Using PET-OMat-S in UPET, we look for the biaxial strain in the (110) plane at which CrCo2Ge (Heusler) has a volume per atom of 11.330 Å³, give or take 0.040 Å³. Only the settings -4.5, -3, -1.5 and 0 % can be used for runs.

The first run, at 0 %, gives 11.856 Å³. So far the result is too high, and stretching a crystal usually gives it more volume. The search therefore moves to -1.5 %, on the side that corrects this, and obtains 11.631 Å³. A straight line through the last two runs reaches the target at about -3.5 %. The nearest setting available is -3 %, which gives 11.412 Å³. The last step went the right way but not far enough, so the next run is at -4.5 %, further on. It gives 11.193 Å³. The search ends without a setting inside the tolerance. The target of 11.330 Å³ falls between the results of -4.5 % and -3 %, two neighbouring settings, but neither lands close enough. The better of them is -3 %, at 11.412 Å³. Linear interpolation between the two results gives about -3.6 % for the target.